Locating the biaxial strain in the (0001) plane at which TaNbC (P3m1) attains a given mean nearest-neighbour distance

At which biaxial strain in the (0001) plane does the mean nearest-neighbour distance of TaNbC (P3m1) come to 2.1886 Å, to within 0.0010 Å? This question is addressed through PBEsol calculations carried out in VASP 6.6.1. Runs are possible at -1.5, -0.75, 0, +0.75 and +1.5 % and at no other settings.

The initial run was made at −1.5 % and produced 2.1654 Å. It is established that stretching a crystal usually moves its atoms apart. Given that the value so far is too low, the next setting to examine is −0.75 %, and its result is 2.1719 Å. A straight line through the last two runs reaches the target at about +1.18 %. The nearest available setting is +1.5 %, which gave 2.1919 Å. Since the target falls between the values obtained at −0.75 % and +1.5 %, an intermediate setting, +0.75 %, was chosen next. The result was 2.1852 Å. Between the neighbouring settings +0.75 % and +1.5 % the result passes the target of 2.1886 Å, yet neither setting lies within the tolerance. The nearest result is that of +1.5 %, namely 2.1919 Å. Interpolating linearly, the target would be reached at roughly +1.13 %.